To find a crystal among 14 crystals of space group Cm with a band gap of 0.90 eV (within 0.10 eV), I calculated candidates one at a time using HSEsol in the unnamed plane-wave code. All calculations start from structures already relaxed with PBEsol.

Each candidate's mean atomic mass is already available and listed here.

| candidate | mean atomic mass (u) |
|---|---|
| NaLi2Sc3N3Cl3 | 27 |
| ScAl3Ga2N6 | 29 |
| Sc2GaIn2N5 | 46 |
| Al2InAsP2 | 51 |
| Sc2In2BN5 | 40 |
| ScGa2B3N6 | 25 |
| Y3ScGa2N6 | 45 |
| Y2ScBN4 | 36 |
| Cd3HgTeS3 | 95 |
| Al2Ga2SbAs2P | 62 |
| Cd2SeS | 84 |
| YGa2BN4 | 37 |
| ZnCd2Te3 | 112 |
| MgCoHg2O4 | 69 |

The choice is guided by a trend seen in earlier results for crystals of space group Cm: a higher mean atomic mass mostly goes with a smaller band gap.

First up is ScGa2B3N6, which gives 3.73 eV.

With the last result too high, Cd3HgTeS3 follows (mean atomic mass 95 u, which is higher), and it gives 0.86 eV.

This crystal matches 0.90 eV within tolerance, which ends the search.